Picking one crystal from crystals that contain tin by its effective hole mass

This search goes through 11 crystals that contain tin, one at a time, until one shows an effective hole mass of 0.743 mₑ within 0.070 mₑ. Method: GLLB-SC in GPAW. These calculations use structures previously relaxed with PBE. Band gap of each candidate, from earlier calculations:

```
candidate,structure,band gap (eV)
Si4SnC5,P3m1,1.7
GeSnC2,P6_3mc,1.7
Ge2Sn2Te3Se,Cm,0.5
Cs2SnICl5,I4mm,3.3
Si4Ge5Sn,Cm,0.6
Si5SnC6,P31m,4.0
Mg6ZnSnSe8,C2/m,0.8
HfSn3O8,Pmmm,3.5
Zr2SnN4,Imma,2.8
TiSn3O8,Immm,3.9
SnPbCl4,R-3m,5.1
```

Among crystals that contain tin, a larger band gap has mostly gone with a larger effective hole mass in earlier results, so that guides which candidate to try.

First candidate: Si4SnC5, with an effective hole mass of 0.589 mₑ. Since the value is too low, Zr2SnN4 is tried next for its larger band gap of 2.8 eV. It gives 0.706 mₑ. Close enough to 0.743 mₑ, so this crystal is the one looked for.